**The band gap of crystals that contain cadmium: a targeted screening**

Which of 9 crystals that contain cadmium has a band gap of 0.66 eV, within 0.10 eV? We calculate the band gap one candidate at a time with PW91 in ABINIT 10.8.3. All structures had previously been relaxed with PBEsol, a different method from the one used for the properties. The table below gives the known mean atomic mass of each candidate.

| candidate | mean atomic mass (u) |
|---|---|
| Mg2ZnCdSe4 (P3m1) | 67.8 |
| Rb2CdPbCl6 (P4/mmm) | 70.3 |
| ZnCdTe2 (R3m) | 108.2 |
| Na3LuCdSe4 (P-43m) | 74.7 |
| Mg2ZnCdS4 (P3m1) | 44.3 |
| Mg2ZnCdTe4 (P3m1) | 92.1 |
| Cs2CdPbF6 (R-3m) | 69.9 |
| CdPb3S4 (R-3m) | 107.8 |
| CsCdF3 (cubic perovskite) | 60.5 |

Previous results for crystals that contain cadmium suggest that their band gap mostly falls as the mean atomic mass rises, being smaller where the mean atomic mass is higher. This relation guided which candidates were tried.

The first calculation, for Mg2ZnCdTe4, yields 1.18 eV. Since the result lies above the target, we turn to a crystal with a higher mean atomic mass, namely CdPb3S4 (107.8 u), which yields 0.61 eV. Its value matches the target of 0.66 eV within the tolerance, so this crystal is the one the search was looking for.